The biaxial strain in the (0001) plane is varied for Al5As3P2 (R3m). The aim is a density of 3.17 g/cm³, with a tolerance of 0.01 g/cm³. UPET 0.3.1 computes each run with PET-OMat-S. Only the following settings can be computed: -1, -0.5, 0, +0.5 and +1 %.

We start at 0 %. The result is 3.12 g/cm³.

The value so far is too low. We know that stretching a crystal usually lowers its density. The next setting is therefore -0.5 %. It gives 3.14 g/cm³.

Draw a straight line through the last two points. It meets the target near -1.25 %. At -1 %, the closest setting, we get 3.17 g/cm³.

That lies within the tolerance. The search took three runs.